The question here is which of 13 crystals that contain scandium has an elastic constant C13 of 137.63 GPa, to within 2.00 GPa. I calculated the elastic constant C13 of the candidates one after another with MACE-MPA-0, using MACE. Table 1 lists the formation energy of each candidate, taken from earlier calculations.

```
candidate  structure  formation energy (eV/atom)
ScInO3          R-3c                     -2.5705
YSc2Al2N5       R-3m                     -1.5069
LuSc2N3        P-3m1                     -1.9382
CuScO2          R-3m                     -2.5086
Sc2InN3        P-3m1                     -1.1929
YScAl2O6       P-3m1                     -3.3770
ScFe5         P6/mmm                     -0.0591
YSc2In2N5        R3m                     -0.9847
ScGaCu2O4      P-3m1                     -1.9669
YScTi2O6        P3m1                     -3.1445
ScAlGaN3        P3m1                     -1.0418
YSc2GaN4      P4/mmm                     -1.3154
ScTiO3          R-3c                     -3.1617
```

Earlier results for crystals that contain scandium show that those with a higher formation energy mostly have a lower elastic constant C13. I used this trend to guide the choice of candidates. The search opened with ScTiO3, which yielded 118.84 GPa. That is too low. Moving to a lower formation energy, I calculated YScAl2O6, whose formation energy is -3.3770 eV/atom, and found 138.39 GPa. This agrees with 137.63 GPa within the tolerance, so no further candidates needed to be examined.